**On the dependence of the in-plane stress of CrAg6GeS8 (Pm) on biaxial strain in the (010) plane**

Calculations with PBEsol, run in the unnamed code, are used to locate the biaxial strain in the (010) plane at which the in-plane stress of CrAg6GeS8 (Pm) comes to -1.464 GPa, with a tolerance of 0.200 GPa. Calculations are available at -2, -1, +1 and +2 % and at no other settings.

Starting at -1 % gives a value of -0.756 GPa. So far the result is too high. It is known that more stretching needs more tensile stress, and this points the search toward -2 %. The value there is -1.486 GPa. Since this falls within the tolerance, the search is complete.